### The biaxial strain in the (0001) plane at which WP (WC type) reaches the wanted in-plane stress

For WP (WC type), we want an in-plane stress of 11.249 GPa (within 1.000 GPa) and ask which biaxial strain in the (0001) plane gives it. Calculations with WC in Quantum ESPRESSO 7.5 were used to find out. Our choice was restricted to the settings we could actually run, which were -3, -1.5, +1.5 and +3 %.

The first run, at -3 %, gives -13.249 GPa. So far the value is too low. We know that more stretching needs more tensile stress, so the next step was -1.5 %, which gave -6.455 GPa. Drawing a straight line through the last two results puts the target near +2.4 %, so we ran the closest available setting, +3 %, and got 10.891 GPa. We stopped here, since this result is within the tolerance. In total the search took three runs.

The table that follows gives each of these runs in the order they were performed.

\begin{tabular}{lr}
\hline
strain (\%) & in-plane stress (GPa) \\
\hline
-3 & -13.249 \\
-1.5 & -6.455 \\
3 & 10.891 \\
\hline
\end{tabular}